The task is to find the pressure at which Cd2GeSnO6 (R3) has a volume per atom of 11.005 Å³, to within 0.050 Å³. I use PBE in GPAW for the runs. Runs are possible at 0, 4, 8, 12 and 16 GPa, and at no settings outside this list.

I start at 0 GPa, which gives 11.769 Å³. The value so far is too high. Since pressure lowers the volume per atom, I moved to 8 GPa, which gave 11.210 Å³. A linear estimate from the last two runs puts the target near 10.9 GPa, so I run at 12 GPa, the closest setting available. It gives 11.001 Å³. The search is complete after three runs, as the result falls within the tolerance.